The biaxial strain in the (0001) plane that gives TiMoTe2S2 (P-6m2) a chosen strain normal to the plane

The question here is at which biaxial strain in the (0001) plane the strain normal to the plane of TiMoTe2S2 (P-6m2) reaches 0.52 %, within 0.10 %. It is answered with PBE+D3(BJ) calculations in GPAW. For this question the available runs cover -1.5, -0.75, +0.75 and +1.5 % only.

The first run, at +0.75 %, gives −0.43 %. So far the result is too low. It is known that a crystal that is stretched in a plane usually gets thinner across it, so −1.5 % is the natural next step, and it gives 1.08 %. Taking a straight line through the previous two runs, the target falls at about −0.67 %, and the closest setting that can be used, −0.75 %, produces 0.49 %. This result lies within the tolerance, and the search ends.